This section describes a search for the biaxial strain in the (110) plane that brings the strain normal to the plane of YN (rock salt) to 0.855 %, with a tolerance of 0.080 %. All runs use revM06 in VASP. The available settings are limited to -1.6, -0.8, +0.8 and +1.6 %, and no runs are possible at other values.

The initial setting is −0.8 %, for which the calculation gives 0.391 %. So far the result is too low. It is known that a crystal that is stretched in a plane usually gets thinner across it. The search is therefore moved to −1.6 %, and 0.805 % is obtained. This result is accepted as within the tolerance, and the search is concluded.